The question addressed was at what thickness of a film with (10-10) faces the mean nearest-neighbour distance of Co2Rh (CdI2 type) would be 2.438 Å, with a tolerance of 0.002 Å. It was answered by a series of PBE calculations in GPAW 26.7.0. Runs were possible only at the following settings: 4.5, 6.8, 9 and 11.3 Å.

The first run, at 4.5 Å, gave 2.423 Å. Since the first run already lay at an end of the range and fell below the target, the remaining choices lay on a single side. The search moved to 9 Å, where the result was 2.451 Å. The results at 4.5 Å and 9 Å bracketed the target. A run at 6.8 Å, which lay between them, gave 2.438 Å. This value satisfied the tolerance set for the target, and the search finished after three runs in total.